To find which of 10 crystals of space group P6/mmm reaches a volume per atom of 14.41 Å³ (within 0.60 Å³), I ran PBE in the unnamed plane-wave code on one candidate after another.

These are the candidates and their mean atomic mass, which I already had.

```
candidate  mean atomic mass (u)
GaN2                      32.58
ReSbC3                    68.80
Ti2SiGe2                  53.82
Ga2Sb                     87.07
Be2Sb                     46.59
SrZr2O3                   53.01
Ti2SnS                    61.63
NbH8                      11.22
NaC3                      14.76
GaPdC2N2                  38.03
```

Earlier results for crystals of space group P6/mmm suggest that the volume per atom is mostly larger when the mean atomic mass is higher. That guided my choice.

The first candidate is NaC3, and its volume per atom comes out as 10.28 Å³. The value is too low, so GaN2 is tried next for its higher mean atomic mass of 32.58 u. It gives 10.28 Å³. To bring the value up, SrZr2O3 is chosen for its higher mean atomic mass (53.01 u). Result: 24.69 Å³. Fitting a straight line to the last two results, the target should be at a mean atomic mass of roughly 38.44 u. The closest remaining candidate is GaPdC2N2 (38.03 u), which gives 13.65 Å³. A straight line through the last two results puts the target at a mean atomic mass of about 39.06 u. Of the candidates left, Be2Sb comes nearest with 46.59 u, and it gives 14.51 Å³. This is the one, and the search ends here.